This search goes through 12 crystals of space group P-6m2 to find a maximum zone-centre phonon frequency without LO shift of 382 cm⁻¹, within 20 cm⁻¹. We calculate the maximum zone-centre phonon frequency without LO shift with PET-OMat-S in UPET for one crystal at a time. The table below lists the bulk modulus of every candidate, taken from earlier calculations.

```
candidate    bulk modulus (GPa)
ZrTaInC                   136.2
CoAg2Sn2                   91.2
TaW4N5                    353.2
CoCu2Ag                   132.5
Al6CuRu                   112.5
ZrNb4C2N3                 265.9
In2Ag3Au3                  88.8
TiNi6Si3Ge3               157.2
Mn4AlInC2                 154.4
NbMnFe4                   106.3
Rb4CuAsBr3                 12.1
Rb3BrCl2                   13.1
```

Earlier results for crystals of space group P-6m2 show that those with a higher bulk modulus mostly have a higher maximum zone-centre phonon frequency without LO shift, and this guides the choice of the next candidate. We begin with TaW4N5 and obtain 474 cm⁻¹. A lower bulk modulus should bring the value down, so we try ZrNb4C2N3 (265.9 GPa) and find 618 cm⁻¹. Against the rule of thumb, ZrNb4C2N3 takes us further from the target. The bulk modulus does not decide the outcome alone. Since the value is too high, we choose ZrTaInC, with a lower bulk modulus of 136.2 GPa. The calculation gives 621 cm⁻¹. The value for ZrTaInC moves the wrong way. Clearly the bulk modulus is not all that counts. Since the value is too high, we choose Rb4CuAsBr3, with a lower bulk modulus of 12.1 GPa. The calculation gives 396 cm⁻¹. With this result, the search has found the crystal it needs.